# Adjusting biaxial strain in the (001) plane to reach a target minimum direct gap for V2AuSbO7 (C2)

At which biaxial strain in the (001) plane does the minimum direct gap of V2AuSbO7 (C2) reach 1.91 eV, within 0.01 eV? I answer this with PBEsol calculations in GPAW. Only the following settings can be used for a run: -1.5, 0, +1.5 and +3 %.

Starting at 0 %, I get 1.84 eV. That is too low, and one run does not tell me which way to go, so I make a second run at +1.5 %. It gives 1.91 eV. This result is close enough to the target of 1.91 eV, and I end the search after two runs.